Finding the pressure at which Na2SnPbO4 (P-6m2) has a desired volume per atom

To establish the pressure at which the volume per atom of Na2SnPbO4 (P-6m2) equaled 15.8 Å³ to within 0.1 Å³, a series of SevenNet-l3i5 calculations was run in SevenNet. Only the settings 0, 2.5, 5 and 10 GPa were available for the calculations.

At 0 GPa, the initial run resulted in 16.4 Å³. The value obtained so far was too high. Since pressure lowers the volume per atom, the search moved to 5 GPa, which gave 15.3 Å³.

A linear estimate based on the last two runs gave about 2.7 GPa, and the next calculation was made at the nearest setting, 2.5 GPa. It gave 15.8 Å³. The result was accordingly accepted as matching the target of 15.8 Å³, and the search was stopped.